The task is to find which of 11 crystals of space group Cm has an effective electron mass of 0.369 mₑ, within 0.030 mₑ. The effective electron mass is calculated for one candidate at a time with r2SCAN in VASP. The table below collects the minimum direct gap of all candidates, as obtained in earlier calculations.

```
candidate     minimum direct gap (eV)
AlInAsP                         1.567
Al2In4SbP5                      0.519
NaLiY2Te4                       1.399
Sc2SiGeO7                       5.165
Mg2In2CdSiO8                    1.999
K2Na2H4SeS3                     3.503
ZrSnPb2S6                       1.915
MgZn3Cd2O6                      0.955
BeCd4Te3Se2                     1.091
AlGa2BAs4                       0.930
Zn5PbSe3S3                      2.047
```

Among crystals of space group Cm, a larger minimum direct gap mostly goes with a larger effective electron mass, according to earlier results. This guides the choice of candidates.

The first candidate is AlInAsP, with an effective electron mass of 0.151 mₑ.

The result is too low, so the next candidate has a larger minimum direct gap: Zn5PbSe3S3, with 2.047 eV. It gives 0.233 mₑ.

The result lies below the target. Next is K2Na2H4SeS3, whose minimum direct gap of 3.503 eV is larger, and the calculation gives 0.373 mₑ.

The value meets the target 0.369 mₑ within the tolerance, so this crystal is the result of the search.